Task: determine the biaxial strain in the plane normal to [001] for which the pressure of GaN (wurtzite) equals 13.92 GPa to within 0.90 GPa, using r2SCAN calculations in the unnamed plane-wave code. We may carry out runs at -3.95, -3.37, -1.74, -1.22, -0.28, +0.79, +0.82, +0.95, +1.53 and +3.84 % and at no intermediate or additional settings.

A first calculation at +0.95 % yields -2.75 GPa. So far the result is too low, and stretching a crystal lowers the pressure in it. This points to -0.28 %, where we obtain 0.85 GPa. Linearly, the target would lie at about -4.746 %. The closest setting available is -3.95 %. It gives 13.64 GPa. That is close enough to the target, so we stop here.